### Screening crystals of space group C2/m for a chosen Debye temperature

I look among 11 crystals of space group C2/m for one with a Debye temperature of 864.52 K, to within 20.00 K. Each candidate is calculated in turn with MACE-MPA-0 in MACE.

Known mean atomic mass of each candidate:

| candidate | mean atomic mass (u) |
|---|---|
| Ca3PbO4 | 48.9 |
| La4AlCuO8 | 55.3 |
| Fe2Ni3Pt3 | 109.1 |
| KTl2Bi3S6 | 105.6 |
| Ti4AlN5 | 28.8 |
| Ni2Cu3 | 61.6 |
| Zn2NiPt3 | 129.1 |
| Ni3Cu2Sn2 | 77.2 |
| In2Ag3BiO6 | 71.5 |
| Ti2NbAl9 | 36.0 |
| Sn4TeSeS2 | 93.2 |

Among crystals of space group C2/m, a higher mean atomic mass has mostly gone with a lower Debye temperature in earlier results, so I let the mean atomic mass guide my choice. First candidate: In2Ag3BiO6. Its Debye temperature comes out as 252.97 K. Below target, so I go to Ti4AlN5, with a lower mean atomic mass of 28.8 u, and get 860.18 K. This is the crystal sought. Search finished after two runs.